To find a crystal among 12 crystals that contain antimony whose mean nearest-neighbour distance is 2.667 Å, within 0.040 Å, we run SevenNet-0+D3(BJ) calculations in SevenNet 0.13.0 for one candidate at a time.

The mean atomic mass of each candidate is already known and is listed below.

```
candidate         mean atomic mass (u)
AlGaIn2Sb4 (R3m)                 101.7
TaSbF8 (P2/m)                     45.5
BiSbS3 (P2_1/m)                   85.4
In6BSb7 (R3)                     110.9
Sb4SeS3I4 (Pm)                    97.5
TaZnSbO6 (F-43m)                  51.6
BiSbSe3 (P2/m)                   113.5
Sb2Se3 (R-3m)                     96.1
SbSBr (Pnma)                      77.9
Bi3SbTe6 (Cm)                    151.4
BiSbTe3 (R3m)                    142.7
Al2SbAsO8 (P222)                  31.6
```

For crystals that contain antimony, a higher mean atomic mass mostly goes with a larger mean nearest-neighbour distance, as earlier results show. We use this to choose among the candidates.

The first candidate is AlGaIn2Sb4, and its mean nearest-neighbour distance comes out as 2.721 Å. The value lies above the target, so the next candidate should have a lower mean atomic mass. We choose Sb4SeS3I4 (97.5 u) and obtain 2.746 Å. Against expectation, Sb4SeS3I4 moved away from the target, a reminder that the mean atomic mass is only a rough guide. Being above the target, this points to a lower mean atomic mass, so we try BiSbS3 at 85.4 u. It yields 2.632 Å. This is the crystal that was sought, so the search ends here.